Finding the pressure that gives Ge3Sn4 (C2/m) a target change in volume per atom

We want to find the pressure at which Ge3Sn4 (C2/m) has a change in volume per atom of -3.981 %, to within 0.400 %, using PBE in GPAW. Runs are only possible at the following settings: 2, 4, 6 and 8 GPa.

A first run at 6 GPa comes out at -9.830 %.

That is below the target. To see which way the value moves, we also ran at 2 GPa and obtained -4.236 %. That is close enough to the target of -3.981 %, and no further runs are needed.